Which biaxial strain in the (010) plane gives W3MoS8 (Imm2) a minimum direct gap of 1.48 eV, within 0.01 eV, is the question here, and calculations with LDA in SIESTA settle it. Only the settings -3, -2, -1 and 0 % enter the calculations, so the answer must come from among them.

At 0 %, the first calculation yields 1.54 eV.

With the first run at the edge of the range and its value too high, every remaining candidate lies on one side. The search turns to -1 % and obtains 1.47 eV.

This is within the tolerance of the target value, so the search ends.

Interpolation between the runs puts exactly 1.48 eV at about -0.86 %.